Finding the share of Ga replaced by Al at which ScGaN2 (R-3m) reaches a set lattice parameter c

Aim of these runs: find the share of Ga replaced by Al at which the lattice parameter c of ScGaN2 (R-3m) comes to 14.82 Å within 0.01 Å. Method: PBE, program: VASP. The settings available to me are 0, 33.3, 66.7 and 100 %, and no others.

First run at 66.7 %: 14.87 Å. Too high. With a single run I cannot tell the direction, so I make a second run at 0 %, which gives 14.95 Å. Moving this way makes it worse, so the next run is at 100 % instead. Result: 14.82 Å. That is inside the tolerance, and I need no further runs.